**Selecting by degree of spin polarisation near the Fermi level among crystals of the NiAs type**

My question here is which of 8 crystals of the NiAs type reaches a degree of spin polarisation near the Fermi level of 15 %, with a tolerance of 2 %. I answered it by calculating candidates one after another with PBEsol in the unnamed plane-wave code.

For each candidate the mean atomic mass is already known. It is listed in the following table.

```
candidate	mean atomic mass (u)
SmGd	153.81
CrSb	86.88
NdSm	147.30
SmY	119.63
MnTe	91.27
MnAs	64.93
CrS	42.03
CrTe	89.80
```

In earlier results for crystals of the NiAs type, the mean atomic mass and the degree of spin polarisation near the Fermi level have mostly risen together, a higher mean atomic mass going with a higher degree of spin polarisation near the Fermi level. I follow this trend in picking the next candidate.

For SmGd, the first candidate, I obtain 54 %. Since the value exceeds the target, the next candidate should have a lower mean atomic mass. I chose MnTe (91.27 u) and obtained 33 %. As the value is too high, I went on to MnAs, whose mean atomic mass of 64.93 u is lower. The calculation gives 16 %. This is the crystal I was looking for, so the search ends here, after three runs.